Among 14 crystals of space group C2/m, we seek a mean nearest-neighbour distance of 2.656 Å, allowing a deviation of 0.030 Å. Calculations with SevenNet-0 in SevenNet proceed one candidate at a time.

The table below gives the known mean atomic mass of each candidate.

```
candidate     mean atomic mass (u)
CoW7                           168
TiTaNbO6                        46
Co3NiIr2                       103
CoGe                            66
Ge3Sb2Te3Se3                    98
Zr2CoSi2                        60
KCrO2                           31
La2LuAlO6                       58
Sn2Te2SeS                      101
HfW3Mo2N6                       84
Si3SnO8                         28
InBiO3                          74
La4SiO8                         55
YAl2InN4                        39
```

Earlier calculations on crystals of space group C2/m reveal a trend: the crystals with a higher mean atomic mass mostly show a larger mean nearest-neighbour distance as well. The search follows this trend.

The first candidate is Si3SnO8, and its mean nearest-neighbour distance comes out as 1.816 Å. Too low a value calls for a higher mean atomic mass. With 103 u, Co3NiIr2 fits, and its calculation yields 2.522 Å. Since the result falls short of the target, the next candidate has a higher mean atomic mass. We take CoW7 (168 u) and find 2.662 Å. Here the result agrees with the target of 2.656 Å, which identifies this crystal as the one sought.